At which pressure does the volume per atom of La2LuAl3O9 (Cmmm) come to 10.394 Å³, to within 0.010 Å³? Calculations with PET-OMat-S+D3(BJ) in UPET are used to answer this. Calculations are available only at the following settings: 0, 1.5, 3 and 6 GPa.

Starting at 0 GPa, the value obtained is 10.468 Å³. So far the result is too high. It is known that pressure lowers the volume per atom. The search therefore moves to 3 GPa, which yields 10.320 Å³. A linear estimate based on the last two results places the target near 1.5 GPa. The closest setting that can be used is 1.5 GPa, and it yields 10.393 Å³. The result is within the tolerance, so no further run is needed. In total, three runs were made.